Among 9 crystals that contain potassium, the one with a net spin moment per atom of 0.17 μB, within 0.01 μB, is sought. The net spin moment per atom is calculated for one candidate at a time, with PBE in Quantum ESPRESSO 7.5.

Values of volume per atom from earlier calculations are available for all candidates. They are shown here.

| candidate | volume per atom (Å³) |
|---|---|
| K2MnF4 (I4/mmm) | 17.1 |
| K2ReI6 (Fm-3m) | 42.4 |
| KTiH3 (cubic perovskite) | 12.7 |
| KCoF3 (P4/mmm) | 13.8 |
| KCoO2 (I-42d) | 15.1 |
| K2LiOs2O6 (R-3) | 14.2 |
| KRuO4 (I4_1/a) | 18.0 |
| KLaRu2O6 (P4/mmm) | 12.4 |
| K3Co2Cl7 (I4/mmm) | 25.1 |

Earlier results are available for crystals that contain potassium. They show that those with a larger volume per atom mostly have a larger net spin moment per atom, and the candidates are chosen accordingly.

The search begins with K2LiOs2O6. It gives 0.09 μB. This is too low. So a crystal with a larger volume per atom is taken next: K2MnF4, with 17.1 Å³. It gives 0.00 μB. The rule of thumb fails for K2MnF4. Its result lies further from the target. The volume per atom alone is not enough. The search proceeds. The next candidate, KRuO4, has a larger volume per atom, namely 18.0 Å³, since the last result was too low. Its value is 0.17 μB. The target of 0.17 μB is met by this crystal. The search stops here.